Out of 12 crystals that contain niobium, which one comes to a Debye temperature of 583.9 K, within 10.0 K? We check the candidates one after another with PET-OMat-S in UPET 0.3.1.

Previous calculations provide a starting point: the mean nearest-neighbour distance of each candidate, shown here.

```
candidate            mean nearest-neighbour distance (Å)
NbAlNiCu (P4mm)                                    2.549
NbCoB (P-62m)                                      2.283
Nb3AsP2 (Fdd2)                                     2.564
ZrHfNb4 (F-43m)                                    2.936
Ta3NbCo8 (P3m1)                                    2.496
TaNb5N6 (P-62m)                                    2.217
LiNbTeO6 (R3)                                      1.946
HfNbAlN3 (P3m1)                                    2.131
Ti3Nb3SiGe2 (P-62m)                                2.613
NbW7C8 (Fm-3m)                                     2.187
Nb2NiPt (Pmm2)                                     2.755
Zr2TaNbC2N2 (Pc)                                   2.232
```

Past results for crystals that contain niobium point the way, since a larger mean nearest-neighbour distance in these crystals has mostly come with a lower Debye temperature. The first candidate is Ta3NbCo8, with a Debye temperature of 406.8 K. The result is below the target, so we turn to a crystal with a smaller mean nearest-neighbour distance, namely HfNbAlN3 (2.131 Å), which gives 577.9 K. This is the crystal we were looking for.